Choice of biaxial strain in the (0001) plane to reach a specified maximum zone-centre phonon frequency without LO shift for WSi2 (P6_222)

For WSi2 (P6_222), the biaxial strain in the (0001) plane is sought at which the maximum zone-centre phonon frequency without LO shift equals 424 cm⁻¹ within 3 cm⁻¹. The search uses PBE as implemented in Quantum ESPRESSO. Only the settings -4.5, -3, -1.5 and 0 % are available for these runs.

Starting at 0 % yields 406 cm⁻¹. Next is −3 %, which gives 450 cm⁻¹. It was chosen because the first run, at an extreme of the range, gave a value below the target, so only one side of the range was left to search. The last two points, joined by a straight line, meet the target at around −1.2 %. Taking the nearest available setting, −1.5 %, the result is 426 cm⁻¹. This falls within tolerance, so the search is complete after three runs.